Among 14 crystals that contain lanthanum, a crystal with a mean nearest-neighbour distance of 3.0126 Å, within 0.0400 Å, is sought. Calculations with PBE in CP2K are carried out for one candidate after another. The candidates are listed below together with their known mean atomic mass.

| candidate | structure | mean atomic mass (u) |
|---|---|---|
| LaNbO4 | P-4m2 | 49 |
| RbKLa2S4 | C2/m | 66 |
| LaScTa2O8 | C2 | 56 |
| LaLuO3 | P6_3/mmc | 72 |
| LaAl4Co | Pmma | 51 |
| LaV2BiO8 | I-4m2 | 48 |
| LaAl2B | P6_222 | 51 |
| LaAl2Ge2 | P-3m1 | 68 |
| LaLuO3 | C2/m | 72 |
| La3InN | Pm-3m | 109 |
| LaGaNi4 | P-6m2 | 74 |
| La4Se3 | R-3m | 113 |
| LaOF | half-Heusler | 58 |
| LaInPtSi2 | Pmm2 | 101 |

In the earlier results for crystals that contain lanthanum, the mean nearest-neighbour distance was mostly larger for crystals whose mean atomic mass is higher. This trend guided the order in which candidates were examined. The calculation for the first candidate, LaNbO4, yields 2.1685 Å. A crystal with a higher mean atomic mass is required, as the last value is too low. LaInPtSi2, whose mean atomic mass is 101 u, yields 2.6659 Å. With the result too low, La4Se3 is taken next, as its mean atomic mass of 113 u is higher. It gives 3.0376 Å. The target 3.0126 Å is thereby met, so this crystal was taken as the one looked for.